Screening crystals of space group Cm that contain phosphorus for a chosen formation energy

Our task is to find, among 17 crystals of space group Cm that contain phosphorus, a crystal whose formation energy equals −0.43 eV/atom within 0.02 eV/atom. Calculations with PET-OMat-S+D3(BJ) in UPET are carried out for one candidate at a time.

The mean atomic mass of each candidate is already known and is listed below.

```
candidate     mean atomic mass (u)
AlGa2P3                       43.2
Al4As3P                       45.5
AlIn4Sb2P3                    82.3
AlGa4AsP4                     50.5
AsPTeSe2                      78.3
AlGa3As2P2                    56.0
Al6SbAs3P2                    47.5
AlGa3InAsP4                   55.0
In4BSb2P3                     80.7
AlGaIn2As3P                   72.8
Al2GaInSb2P2                  68.0
SiGeP2                        40.7
Si2AsP                        40.5
GaIn4Sb2P3                    86.5
Al3GaIn2P6                    47.2
SbPN2Cl4                      40.3
Al2Ga5InP8                    47.8
```

Earlier results for crystals of space group Cm that contain phosphorus show that those with a higher mean atomic mass mostly have a higher formation energy as well. This guides the choice of the next candidate.

The first calculation, for GaIn4Sb2P3, yields a formation energy of −0.11 eV/atom. The result exceeds the target. We therefore turn to AlGa3As2P2, whose mean atomic mass is lower at 56.0 u, and obtain −0.38 eV/atom. The last two results suggest, on a straight line, a mean atomic mass of about 50.4 u. We therefore calculate AlGa4AsP4, whose mean atomic mass of 50.5 u is the closest remaining, and obtain −0.41 eV/atom. This meets the requirement, and the search is complete after three runs.